The aim here is to find the biaxial strain in the (001) plane at which the maximum zone-centre phonon frequency without LO shift of MgCu2 (cubic Laves) reaches 318.81 cm⁻¹, within 2.00 cm⁻¹. This is done with calculations using PET-OMAD-S in UPET. It should be kept in mind that runs are possible only at -2, -1, 0, +1 and +2 %.

A first run is made at 0 %, and it gives 306.62 cm⁻¹.
Because the result is too low and the direction is not yet known, a second run is made at -1 %. This gives 313.97 cm⁻¹.
Drawing a straight line through the last two results puts the target at about -1.7 %. The closest available setting is -2 %, and there the value is 322.50 cm⁻¹.
The target of 318.81 cm⁻¹ lies between the results for -2 % and -1 %, which are neighbouring settings, but neither result is within the tolerance. The closest is -2 %, with 322.50 cm⁻¹. A straight line between the two results reaches the target at about -1.6 %.

The following table gathers every run from this section, listed in the order they were made.

| strain (%) | max. phonon at Γ, no LO shift (cm⁻¹) |
|---|---|
| 0 | 306.62 |
| -1 | 313.97 |
| -2 | 322.50 |